### The maximum zone-centre phonon frequency without LO shift of Li (R-3m) as a function of strain along [0001] under uniaxial stress, with a search for a target value

I look for the strain along [0001] under uniaxial stress at which the maximum zone-centre phonon frequency without LO shift of Li (R-3m) comes to 230.55 cm⁻¹, within 0.50 cm⁻¹, using MEAM in LAMMPS. Only the settings -1, 0, +1 and +2 % can be calculated here.

My first run is at 0 % and yields 227.31 cm⁻¹. The result lies below the target, but the direction is not yet clear from one run, so I try −1 %. That gives 230.34 cm⁻¹. It meets the target of 230.55 cm⁻¹ within the tolerance, so I made no further runs.